To find a crystal with a band gap of 2.99 eV, within 0.07 eV, among 9 crystals that contain bromine, we calculate the band gap of the candidates one by one, with HSE06@PBE in GPAW. The crystal structures were relaxed beforehand with PBE+D3(BJ).

We already know the mean atomic mass of all candidates, as follows.

\begin{tabular}{lr}
\hline
candidate & mean atomic mass (u) \\
\hline
MgHgBr4 (P-4m2) & 90.75 \\
MgCdBr2Cl2 (Cm) & 61.24 \\
RbLiBr2O8 (R3m) & 31.68 \\
CdBr2 (R-3m) & 90.74 \\
YTaBr7Cl (P1) & 86.46 \\
CdIBr (P3m1) & 106.40 \\
MgB2Br8 (P-3m1) & 62.29 \\
ZrCdBr2O2 (P4mm) & 65.91 \\
Au2IBr (I4\_1md) & 150.19 \\
\hline
\end{tabular}

For crystals that contain bromine, earlier results suggest that where the mean atomic mass is higher, the band gap is mostly smaller. That points us toward the next candidate.

1. First we calculate Au2IBr and obtain 2.47 eV.
2. The result falls short of the target. Next comes MgHgBr4, with a lower mean atomic mass of 90.75 u, and it gives 3.10 eV.
3. A straight line through the last two results puts the target at a mean atomic mass of about 101.13 u. Of the remaining candidates, CdIBr comes nearest (106.40 u), and it gives 2.98 eV.

With this crystal the target of 2.99 eV is met, and the search ends after three runs.